The strain along [010] under uniaxial stress is varied until the mean nearest-neighbour distance of NaSi2N3 (Cmc2_1), calculated with PBEsol in VASP, lies within 0.001 Å of 1.828 Å. Calculations are available only at -2.4, -1.6, -0.8 and 0 %.

The first run, at 0 %, gives 1.831 Å.

-1.6 % comes next and gives 1.824 Å. It was chosen because the value so far is too high and stretching a crystal usually moves its atoms apart.

A straight line through the last two runs reaches the target at about -0.69 %. The nearest available setting, -0.8 %, gives 1.828 Å.

That is close enough to 1.828 Å. The search needed three runs in all.